We look for the strain along the line at right angles to a shortest lattice vector under uniaxial stress at which the electron affinity of CrAgP2Se6 (single layer) equals 4.558 eV, allowing a tolerance of 0.005 eV. The answer comes from calculations with PBEsol in Quantum ESPRESSO 7.5. The runs were limited to 0, +1.2, +2.4 and +3.6 %, and any answer has to be chosen from among these settings.

At 0 %, the starting point, the result is 4.465 eV. Run one used an extreme setting and fell short of the target. With only one direction left to try, +1.2 % came next and gave 4.496 eV.

From the last two runs, a linear estimate places the target at roughly +3.6 %. The next run is at +3.6 %, the closest available setting, and yields 4.558 eV. This is within the tolerance, so the search ends here.